Take CdSe (zinc blende). We change its biaxial strain in the (110) plane until the minimum direct gap is 0.82 eV, within 0.01 eV. The calculations are r2SCAN, done in VASP. There are runs at 0, +0.8, +1.6 and +2.4 %. Those are the only settings we can use.

At 0 %, the first run gives 1.02 eV. With the extreme setting yielding an excessive value in the first run, the remaining candidates all lie on a single side. The subsequent calculation at +1.6 % returns 0.89 eV. Draw a straight line through the last two runs. It hits the target at about +2.46 %. The nearest setting we can use is +2.4 %, and it gives 0.82 eV. This meets the target 0.82 eV within the tolerance. No more runs are needed.